### Screening crystals of space group R-3m for a target density

I looked for a density of 4.1 g/cm³, within 0.2 g/cm³, among 16 crystals of space group R-3m. Each candidate was calculated in turn, using r2SCAN in the unnamed plane-wave code. For guidance I used the mean atomic mass, which is known for all of them:

| candidate | mean atomic mass (u) |
|---|---|
| Cd2PCl | 73 |
| Co3Ru2Si10 | 44 |
| ZrSn3Se8 | 90 |
| AlInP2 | 51 |
| MgIn2As2 | 81 |
| Ta2Al3Co | 84 |
| Zr4HfO10 | 47 |
| AlGaAu2O4 | 69 |
| Hf3Ta5C8 | 96 |
| KAsO2 | 37 |
| NaAlO2 | 20 |
| Mg4CdTe4Se | 80 |
| AlInAu2O4 | 75 |
| LaY4P5 | 65 |
| LiAuCl2 | 69 |
| NaZn4Sb2 | 75 |

Earlier results help here. For crystals of space group R-3m, those with a higher mean atomic mass mostly show a higher density. So the mean atomic mass guides the search. The first candidate was AlInAu2O4. Its density came out at 9.7 g/cm³. That is too high, so I picked a crystal with a lower mean atomic mass: KAsO2, at 37 u. It gave 4.2 g/cm³. This one fits, so I stopped here.